The task is to find the biaxial strain in the (001) plane at which SiO2 (C2) has a volume per atom of 17.06 Å³, within 0.07 Å³. The calculations use Vashishta in LAMMPS 22 Jul 2025. Runs are possible only at -1, 0, +1 and +2 %.

The first run, at 0 %, gives 16.90 Å³. So far the value is too low. It is known that stretching a crystal usually gives it more volume. This points to +2 % as the next setting. The result is 17.63 Å³. The runs at 0 % and +2 % bracket the target. The next run is at +1 %, which lies between the two. It gives 17.26 Å³. The settings 0 % and +1 % are neighbours. The target 17.06 Å³ lies between their results. Neither result is within the tolerance. The closest is 0 %, with 16.90 Å³. A straight line between the two results reaches 17.06 Å³ at about +0.4 %.